# Solution: picking one of the crystals of space group P3m1 with a set minimum optical phonon frequency

Sought is a crystal among 11 crystals of space group P3m1 whose minimum optical phonon frequency lies within 2 cm⁻¹ of 80 cm⁻¹. Calculations use PET-OMAD-S in UPET 0.3.1, one candidate after another. Earlier calculations give the following values of bulk modulus for the candidates.

| candidate | bulk modulus (GPa) |
|---|---|
| Al6Sb2AsP3 | 67 |
| CaMgTe2 | 27 |
| CdCu3Se2S2 | 73 |
| ScAl3Ga2N6 | 180 |
| InCuAu2Sb | 92 |
| AlIn5Sb4P2 | 48 |
| NbVCN | 291 |
| Al2InBSb4 | 54 |
| SnPbSeS | 30 |
| Al2GaAs3 | 66 |
| Ti3V3Al2C4 | 171 |

For crystals of space group P3m1, earlier results suggest that a higher bulk modulus mostly comes with a higher minimum optical phonon frequency. The candidates are picked with this in mind.

For SnPbSeS, the first candidate, the calculation gives 37 cm⁻¹. The result lies below the target, so InCuAu2Sb, whose bulk modulus is higher at 92 GPa, is tried. It gives 43 cm⁻¹. Since the value is too low, the search moves to a higher bulk modulus. The choice is Ti3V3Al2C4 (171 GPa), which gives 79 cm⁻¹. The search therefore ends here, after three runs, with the crystal that reaches 80 cm⁻¹.